Goal: a transverse strain of 0.354 % for Mn3TeO6 (R-3), within 0.030 %, by adjusting the strain along [11-20] under uniaxial stress. All runs use MACE-MPA-0 in MACE 0.3.16. Calculations can be run at -1, -0.5, +0.5 and +1 %, but not at values in between or beyond these.

Starting at +1 %, I get -0.332 %. The value so far is too low. Since a crystal that is stretched in one direction usually shrinks across it, I moved to -0.5 %, which gave 0.174 %.

Drawing a straight line through the last two points, I expect the target at about -1.03 %. The run at -1 %, the nearest setting, gives 0.353 %. With that, the target is met and no further runs are needed.

For reference, here are all the runs from this workflow in the order in which they were carried out.

```
strain (%)	transverse strain (%)
1	-0.332
-0.5	0.174
-1	0.353
```